A target band gap among crystals that contain antimony

The search looks among 10 crystals that contain antimony for one with a band gap of 1.5 eV, within 0.1 eV. Each candidate is calculated in turn with PBE+rVV10L in VASP. All structures were first relaxed with PBE+D3(BJ). The values were then calculated on these structures.

The mean atomic mass is already available for each candidate. It is shown in the table.

| candidate | structure | mean atomic mass (u) |
|---|---|---|
| LiSbO2 | P3m1 | 40.17 |
| BiSbTe3 | Cm | 142.71 |
| Bi2Sb2Te3Se3 | Pm | 128.12 |
| Bi3SbTe3Se3 | Pm | 136.84 |
| BiSbAs2I2 | P-6m2 | 122.40 |
| SbAs3Te3Se3 | Pm | 96.62 |
| Sb2Se3 | Pnma | 96.09 |
| SbBrO | P4/nmm | 72.55 |
| Sb2AsI2Cl | Pmc2_1 | 101.28 |
| In3SbTe3Se3 | Pm | 108.59 |

Among crystals that contain antimony, a higher mean atomic mass mostly goes with a smaller band gap, according to earlier results. The search made use of this. The search begins with BiSbTe3, which gives 0.0 eV. The result is below the target. So the next candidate has a lower mean atomic mass: SbBrO, at 72.55 u. It gives 1.5 eV. This is the crystal that was looked for. No further crystals were checked.